For TaSn2Se3S3 (P3m1), the pressure is sought at which the lattice parameter a equals 3.6085 Å within a tolerance of 0.0010 Å. The lattice parameter a is calculated with PBE+D3(BJ) using GPAW 26.7.0. Calculations are available only at 0, 0.5, 1 and 1.5 GPa.

The search begins at 0 GPa, where the result is 3.6237 Å.

Pressure usually shortens the lattice parameters, as is known. As the value so far is too high, the search continues with 0.5 GPa, which produces 3.6163 Å.

A straight line through the two most recent results suggests the target near 1.03 GPa. The closest available setting is at 1 GPa, and there the value is 3.6092 Å.

This lies within the tolerance, and no further runs are required.